### A target minimum direct gap among crystals of space group P4/mmm

A minimum direct gap of 4.548 eV, within 0.100 eV, is wanted from one of 12 crystals of space group P4/mmm. Calculations with WC in GPAW 26.7.0 test the candidates one after another. PBE was used for the relaxation that preceded these calculations. The table gives the known mean atomic mass of each candidate.

```
candidate	mean atomic mass (u)
ZrHfSn2O6	60
K2NaScF6	26
KLiBr2	51
BaSrZr2O6	50
Ti2SnPbO6	52
Sr2HfPbO6	66
ZrSnPb2O6	72
HfSnPb2O6	81
K2BrCl	48
LiInBr2	70
CsLiBr2	75
LaGa2BiO6	58
```

A guide for crystals of space group P4/mmm: when the mean atomic mass is higher, the minimum direct gap is mostly smaller. Earlier results show this.

The first candidate is Sr2HfPbO6. Its minimum direct gap comes out as 1.716 eV.

Since the value is too low, the next candidate has a lower mean atomic mass. That is K2NaScF6, with 26 u. Its result is 4.941 eV.

The result exceeds the target, so a higher mean atomic mass is needed. K2BrCl has 48 u and gives 4.568 eV.

So this crystal is the one. The search took three runs.